Here the question is at what biaxial strain in the (001) plane the density of Ta2O5 (Pmm2) comes to 8.68 g/cm³ within 0.02 g/cm³, and it is answered by PET-OMAD-S+D3(BJ) calculations run in UPET. Only the settings -3, -2, -1 and 0 % were accessible in the calculations.

The search begins at 0 %, where the result is 8.57 g/cm³.

Because stretching a crystal usually lowers its density, a result that is too low points to -1 % as the next setting. That run gives 8.69 g/cm³. With this value inside the tolerance, the search is complete.